## Finding the pressure that gives Te3SeO12 (P4/m) a chosen lattice parameter a

The lattice parameter a of Te3SeO12 (P4/m) should come to 5.03 Å, within 0.01 Å. The question is which pressure achieves this. Runs with PBEsol in the unnamed code are used to find out. Only 0, 2.5, 5 and 10 GPa can be used. Other settings are not available for runs.

First run: at 5 GPa, the value is 5.09 Å.

The value so far is too high. It is known that pressure usually shortens the lattice parameters. The next setting is therefore 10 GPa. It gives 5.04 Å. That is close enough to 5.03 Å. No further runs are needed.